The aim was to find which of 11 films that contain aluminium had an ionisation energy of 5.656 eV, within 0.030 eV. The ionisation energy was calculated with r2SCAN in GPAW 26.7.0 for one candidate at a time.

The following table records the mean nearest-neighbour distance of the candidates, taken from calculations made earlier.

| candidate | crystal structure | film | mean nearest-neighbour distance (Å) |
|---|---|---|---|
| AlAs(10-10) | wurtzite | 7.0 Å | 2.3987 |
| Al3As2P(010) | Imm2 | 11.9 Å | 2.3910 |
| Ga3AlAs4(11-20) | P3m1 | 10.0 Å | 2.4348 |
| AlAgO2(010) | Pna2_1 | 6.9 Å | 1.8597 |
| AlN(001) | rock salt | 4.0 Å | 2.0244 |
| AlGa2SbAs2(100) | I-4m2 | 6.2 Å | 2.4891 |
| AlGa2As3(11-20) | P3m1 | 4.0 Å | 2.3923 |
| AlSb(110) | zinc blende | 4.4 Å | 2.6070 |
| Al2GaAs3(11-20) | P3m1 | 10.1 Å | 2.4402 |
| AlTlAsP(11-20) | P3m1 | 10.3 Å | 2.4512 |
| NaAlGe(100) | P4/nmm | 12.4 Å | 2.7392 |

Earlier work on films that contain aluminium had shown a general tendency for a larger mean nearest-neighbour distance to accompany a lower ionisation energy, and the search followed this tendency.

AlTlAsP(11-20) was calculated first, and its ionisation energy was found to be 5.136 eV. To raise the result, a candidate with a smaller mean nearest-neighbour distance was selected, namely Al3As2P(010) (2.3910 Å). It gave 5.710 eV. A linear estimate based on the last two results gave a mean nearest-neighbour distance of about 2.3967 Å. The candidate AlAs(10-10), with 2.3987 Å, was closest and resulted in 5.663 eV. This crystal matched the target of 5.656 eV, and the search ended after three runs.